## Which of the films that contain antimony has the wanted surface energy

The search covers 12 films that contain antimony for a surface energy of 0.56 J/m², within 0.02 J/m². Each candidate is run separately with PET-OMat-S in UPET 0.3.1. Earlier calculations give the mean nearest-neighbour distance of each candidate:

| candidate | crystal structure | film | mean nearest-neighbour distance (Å) |
|---|---|---|---|
| GaPt2Sb(100) | Pmn2_1 | 5.7 Å | 2.553 |
| Al3Ga2SbAs4(11-20) | R3m | 8.3 Å | 2.487 |
| Al2In3SbAs4(11-20) | R3m | 6.5 Å | 2.577 |
| PdSb2(111) | Pa-3 | 11.2 Å | 2.715 |
| Al3Ga2Sb4P(11-20) | R3m | 8.5 Å | 2.580 |
| AuSnSb(001) | P2_13 | 13.3 Å | 2.735 |
| Al4SbAsP2(010) | Cm | 4.1 Å | 2.369 |
| In5Sb2AsP2(010) | Cm | 8.7 Å | 2.637 |
| AlGaSbP(11-20) | P3m1 | 6.1 Å | 2.436 |
| HfZnSb2(11-20) | R3m | 9.0 Å | 2.803 |
| SnSb(001) | rock salt | 9.3 Å | 3.034 |
| Al2GaIn2Sb5(11-20) | R3m | 9.0 Å | 2.737 |

Among films that contain antimony, those whose mean nearest-neighbour distance is larger have mostly shown a lower surface energy in earlier results. The search uses this as a guide.

Starting with AuSnSb(001), the calculated surface energy is 0.35 J/m². To go up, the next choice is Al3Ga2Sb4P(11-20), whose mean nearest-neighbour distance of 2.580 Å is smaller. It gives 0.47 J/m². A straight line through the last two results puts the target at a mean nearest-neighbour distance of about 2.464 Å. Of those left, Al3Ga2SbAs4(11-20) comes nearest (2.487 Å) and gives 0.56 J/m². The result meets the target of 0.56 J/m², which ends the search with this crystal.